Selecting from crystals that contain tantalum for a required band gap

Using HSEsol in VASP 6.6.1, we calculate the band gap of 10 crystals that contain tantalum one after the other until one of them comes within 0.200 eV of 4.017 eV. Structural relaxation was done beforehand with r2SCAN.

Below are the candidates together with their known mean atomic mass.

```
candidate   structure  mean atomic mass (u)
LuScTa2O8          Cm                 59.15
ScTaO4          P-4m2                 48.32
TaHO3            R-3c                 45.99
TaAlO4           Cmmm                 45.32
LaTaO4          P-4m2                 63.98
TaWSi4         P4/mmm                 79.52
YTaO4           P-4m2                 55.64
ZrTa3Si3Ge         Pm                 98.87
Ca2TaAlO6       Fm-3m                 38.41
TiTaMoC3         P3m1                 60.13
```

In crystals that contain tantalum, as earlier results show, the band gap mostly decreases as the mean atomic mass becomes higher. This served as our guide in the search.

For Ca2TaAlO6, the first candidate, the calculated band gap is 5.070 eV. Since the value is too high, the next choice is ScTaO4, with a higher mean atomic mass of 48.32 u. Its result is 4.005 eV. This is within the tolerance of the target value, so this crystal is the one we wanted and no further candidates need to be checked.